# Choosing the pressure for a target Debye temperature in AlRh (CsCl type)

The task is to find the pressure at which the Debye temperature of AlRh (CsCl type) reaches 504.23 K, within 1.00 K. We answer this with PBEsol calculations in VASP. Calculations are limited to this set: 0, 1.5, 3 and 6 GPa.

The first run, at 0 GPa, gives 492.66 K.

The first run, at the outermost setting, gave a value that is too low. With that, the search can only move in one direction. Next comes 3 GPa, with a result of 504.29 K.

That is close enough to 504.23 K, and the search ends after two runs.